Searching among crystals with the rock-salt structure for a target effective electron mass

The aim is to find which of 10 crystals with the rock-salt structure has an effective electron mass of 0.255 mₑ within 0.008 mₑ. Calculations with WC in FLEUR treat the candidates one after the other. The geometries stem from an earlier relaxation at the PBEsol level. The table below gives the band gap of every candidate from earlier calculations.

```json
[
  {"candidate": "LiCl", "band gap (eV)": 6.356},
  {"candidate": "MgO", "band gap (eV)": 4.629},
  {"candidate": "NaH", "band gap (eV)": 3.679},
  {"candidate": "NaBr", "band gap (eV)": 4.082},
  {"candidate": "NaCl", "band gap (eV)": 5.049},
  {"candidate": "KCl", "band gap (eV)": 5.218},
  {"candidate": "LiH", "band gap (eV)": 2.823},
  {"candidate": "AgCl", "band gap (eV)": 0.707},
  {"candidate": "NaI", "band gap (eV)": 3.619},
  {"candidate": "BaS", "band gap (eV)": 2.042}
]
```

Earlier results for crystals with the rock-salt structure show that those with a larger band gap mostly have a larger effective electron mass, and this guides the choice of candidates.

The first candidate is NaCl, whose effective electron mass comes out at 0.392 mₑ. To bring the value down, we move to BaS, which has a smaller band gap (2.042 eV). Its result is 0.425 mₑ. With BaS, the value moves the wrong way, which shows that factors besides the band gap matter. We proceed with further candidates. A smaller band gap should lower the result, so we calculate AgCl, with 0.707 eV, and find 0.254 mₑ. This crystal fulfils the criterion, which concludes the search.